Ionisation energy of TiO2 (Pnma) as a function of thickness of a film with (001) faces

The target is an ionisation energy of 6.588 eV for TiO2 (Pnma), to within 0.002 eV. The setting varied is thickness of a film with (001) faces, and each run uses PBE in VASP 6.6.1. Calculations are available only at the following settings: 4.5, 9.1, 13.6 and 18.1 Å.

At 9.1 Å, the starting point, the result is 6.569 eV. Since one run cannot show the direction, a second is made at 13.6 Å after this low value. It returns 6.581 eV. Moving further in the same direction, to 18.1 Å, gives 6.587 eV. Here the result is close enough to 6.588 eV to fall within the tolerance, which ends the search.